## Matching a required band gap within crystals that contain gallium

Which of 10 crystals that contain gallium has a band gap of 0.914 eV, within 0.200 eV? The band gap is calculated with PBEsol in Quantum ESPRESSO, one candidate at a time. Structural relaxation was carried out in advance with PBE.

The mean atomic mass of each candidate is already known and is listed below.

```
candidate           mean atomic mass (u)
Ga4In6Sb3AsP6 (Pm)                    80
AlGa2InP4 (Pm)                        51
ScAlGa2O6 (R3)                        31
AlGaSbN (R3m)                         58
Ba2TaGaO6 (P4/mmm)                    62
Ga2In3SbAsP3 (Pm)                     77
Ga3InSb2As2 (Cmm2)                    90
AlGaIn2O6 (R3)                        42
AlGaF6 (R-3)                          26
Ga2InBAs4 (P3m1)                      71
```

Earlier results for crystals that contain gallium show that a higher mean atomic mass mostly goes with a smaller band gap. This is used to guide the choice of candidates.

1. A first calculation is made for AlGaSbN, giving 0.000 eV.
2. Too low a value calls for a lower mean atomic mass, and AlGa2InP4, with 51 u, is calculated next, yielding 0.989 eV.

The crystal looked for is thus identified, its result matching the target of 0.914 eV.